A worked search: matching a target band gap among crystals of two elements

Using r2SCAN+rVV10 in the unnamed code, we calculate the band gap of one candidate at a time, looking among 9 crystals of two elements for one that gives 2.65 eV within 0.10 eV. For every candidate, the mean atomic mass is already known. The table lists it.

| candidate | mean atomic mass (u) |
|---|---|
| CuI (Cmcm) | 95.22 |
| KF (Pm-3m) | 29.05 |
| Na2O (antifluorite) | 20.66 |
| K2Te (antifluorite) | 68.60 |
| SrO (rock salt) | 51.81 |
| SnO (Pmn2_1) | 67.35 |
| AlPd (CsCl type) | 66.70 |
| Na2Te (antifluorite) | 57.86 |
| Li2Te (antifluorite) | 47.16 |

For crystals of two elements, earlier results suggest that a higher mean atomic mass usually goes with a smaller band gap. This helps us decide which candidate to try.

Our first calculation is for SnO, with a result of 1.66 eV. Since the value falls short, we look for a lower mean atomic mass. Na2Te has 57.86 u, and its result is 2.64 eV. This is within the tolerance of the target, so this crystal is the one we were looking for.